The question for this part of the work was at what strain along [010] under uniaxial stress the volume per atom of Cd8Te5Se3 (Pm) comes to 33.90 Å³, within 0.02 Å³. We answered it with PBE calculations in CP2K 2026.2. The set of settings we were able to run comprises -3.6, -2.4, -1.2 and 0 % and nothing else.

The search opened with a run at -2.4 %, which gave 33.75 Å³. The value obtained so far was too low, and since stretching a crystal usually gives it more volume, the search moved to 0 %, which gave 34.04 Å³. Drawing a straight line through the two most recent results puts the target near -1.2 %. We therefore chose -1.2 %, which is as close as the settings allow, and found 33.89 Å³. The result matches the target of 33.90 Å³ within the tolerance, and with three runs made the search was finished.